**Finding a target surface energy among films with (11-20) faces**

We search among 13 films with (11-20) faces for one with a surface energy of 0.478 J/m² within 0.070 J/m², computing one candidate after the other with PBE in the unnamed code.

For each candidate, the table gives the mean nearest-neighbour distance known from earlier calculations.

```
candidate           crystal structure    film  mean nearest-neighbour distance (Å)
CdTe(11-20)                  wurtzite   7.0 Å                                 2.81
ZnCd3Te2Se2(11-20)               P3m1   8.9 Å                                 2.63
SnPbSe2(11-20)                   R-3m   8.7 Å                                 2.82
Cu2TeSe(11-20)                  P-6m2  10.1 Å                                 2.47
HfMoN2(11-20)                   P-6m2   5.5 Å                                 2.11
ScInN2(11-20)                    R-3m   8.2 Å                                 2.20
Al2CS(11-20)                      R3m  13.8 Å                                 2.02
Al5As3P2(11-20)                   R3m   8.0 Å                                 2.40
AlGaO3(11-20)                     R-3   4.9 Å                                 1.85
Mg3HgSeS3(11-20)                 P3m1  10.3 Å                                 2.45
Al2Ga2InSb5(11-20)                R3m   4.5 Å                                 2.66
TiTaAlC(11-20)                 P6_3mc   6.1 Å                                 2.23
GaInAs2(11-20)                    R3m  10.6 Å                                 2.52
```

For films with (11-20) faces, earlier results link a larger mean nearest-neighbour distance mostly to a lower surface energy. We pick candidates with this in mind.

AlGaO3(11-20) comes first. Its surface energy is 1.481 J/m². We need a larger mean nearest-neighbour distance and take TiTaAlC(11-20), with 2.23 Å. It returns 2.667 J/m². The result for TiTaAlC(11-20) moves away from the target, against the rule of thumb, so the mean nearest-neighbour distance is not all that counts. The search continues. We need a larger mean nearest-neighbour distance and take CdTe(11-20), with 2.81 Å. It returns 0.186 J/m². Since the value is too low, we choose Al2Ga2InSb5(11-20), with a smaller mean nearest-neighbour distance of 2.66 Å, and obtain 0.359 J/m². A linear estimate from the last two results suggests a mean nearest-neighbour distance of roughly 2.56 Å. The closest remaining candidate is GaInAs2(11-20) (2.52 Å), which yields 0.452 J/m². With this the target 0.478 J/m² is reached, and this crystal is our answer. The search uses five runs.